## RbYS2 (R-3m): pressure required for a given lattice thermal conductivity at 300 K

This report covers a search for the pressure that gives RbYS2 (R-3m) a lattice thermal conductivity at 300 K of 4.1 W/(m K) within 0.1 W/(m K), based on PBEsol calculations in VASP 6.6.1. Only 0, 0.5, 1 and 2 GPa are available as settings for the runs.

A first run at 1 GPa gives a value of 4.8 W/(m K). Too high. With one point the trend is unknown, so 2 GPa is tried next, giving 5.4 W/(m K).

A straight line through the two latest points meets the target near −0.17 GPa, so 0 GPa is chosen. Result: 4.2 W/(m K). This is within tolerance of the target, and the search ends.